**Searching crystals of three elements for a chosen minimum direct gap**

This entry searches 10 crystals of three elements for a minimum direct gap of 3.5 eV. A deviation of 0.1 eV is accepted. Each candidate is calculated in turn with HSE06@PBE in GPAW 26.7.0. These calculations start from structures relaxed with PBEsol. The following table lists each candidate with its mean atomic mass.

```
candidate  structure  mean atomic mass (u)
LiAlS2          P3m1                  24.5
Na2PtF6        P-3m1                  39.4
Cd2As3I         C2/c                  96.1
Au8SO3         P-42m                 138.0
CdHgS2        Pmn2_1                  94.3
Li2HgI4        P-42m                 103.2
Mg3PH3         Pm-3m                  15.3
Al3P2N        Cmc2_1                  26.2
RbNbO3          Amm2                  45.3
Mg2NF       I4_1/amd                  20.4
```

Earlier results for crystals of three elements show a trend. Those with a higher mean atomic mass mostly have a smaller minimum direct gap. This guides the choice of candidate.

The first candidate is CdHgS2. Its minimum direct gap comes out as 1.2 eV.

The value is too low. The search moves to a lower mean atomic mass. For Mg3PH3, with 15.3 u, the result is 3.5 eV.

The crystal matches the target within the tolerance. No further candidates are needed.